Our task is to find a crystal. It should have an effective electron mass of 0.57 mₑ, within 0.04 mₑ. The candidates are 10 crystals that contain titanium, and we calculate them one by one with r2SCAN in VASP 6.6.1. All structures had been relaxed in advance. That relaxation used LDA, a different method. The next table shows one known value per candidate. It is the band gap, taken from earlier calculations.

```json
[
  {"candidate": "Ba2TiPbO6", "structure": "Amm2", "band gap (eV)": 1.148},
  {"candidate": "KLaTi2O6", "structure": "P4/mmm", "band gap (eV)": 2.363},
  {"candidate": "Sr2HfTiO6", "structure": "P4/m", "band gap (eV)": 2.987},
  {"candidate": "BaTiV2O8", "structure": "I-4m2", "band gap (eV)": 1.788},
  {"candidate": "Mg2TiO4", "structure": "P4_122", "band gap (eV)": 4.067},
  {"candidate": "ZrTiCd2S2O4", "structure": "I4mm", "band gap (eV)": 1.288},
  {"candidate": "Mg2TiSn3O10", "structure": "Cm", "band gap (eV)": 3.435},
  {"candidate": "Hf4TiSi2SnO16", "structure": "P-4m2", "band gap (eV)": 4.490},
  {"candidate": "MgTiSnO5", "structure": "Cmc2_1", "band gap (eV)": 3.607},
  {"candidate": "BaSrTi2O6", "structure": "P4/mmm", "band gap (eV)": 2.244}
]
```

For crystals that contain titanium, a larger band gap mostly goes with a larger effective electron mass. Earlier results show this. It helps us pick the next candidate. Our first choice is Mg2TiO4. For it we obtain 3.40 mₑ. This result is too high. So we pick a crystal with a smaller band gap. We choose Ba2TiPbO6, whose band gap is 1.148 eV. It gives 0.44 mₑ. A linear estimate from the last two results places the target near a band gap of 1.276 eV. The closest remaining candidate is ZrTiCd2S2O4, at 1.288 eV, giving 0.38 mₑ. The result for ZrTiCd2S2O4 is a surprise. It lies further from the target, although the band gap suggested otherwise. The band gap is not the only factor. The search continues. As the result falls short of the target, the next candidate should have a larger band gap. BaSrTi2O6, with 2.244 eV, gives 0.59 mₑ. This crystal is the one we wanted. The search ends after four runs.